### A wanted volume per atom for HfSi5N8 (Pm): finding the right biaxial strain in the (001) plane

For HfSi5N8 (Pm), a volume per atom of 11.63 Å³ is wanted, with a tolerance of 0.02 Å³. The biaxial strain in the (001) plane is changed from run to run, and the volume per atom is calculated each time with PET-MAD-S 1.6+D3(BJ) in UPET. For this question, the settings at which runs can be carried out are 0, +1.2, +2.4 and +3.6 %, and no others.

A value of 11.30 Å³ is found in the first run, which is made at 0 %.

The result obtained so far is too low. This can be corrected by using the fact that stretching a crystal usually gives it more volume. On that basis +1.2 % is chosen, giving 11.47 Å³.

From the last two runs, a straight line gives about +2.3 % for the target. The closest available setting, +2.4 %, is chosen, and 11.63 Å³ is found.

The difference from the target, 11.63 Å³, is now within the tolerance, so the search can be ended.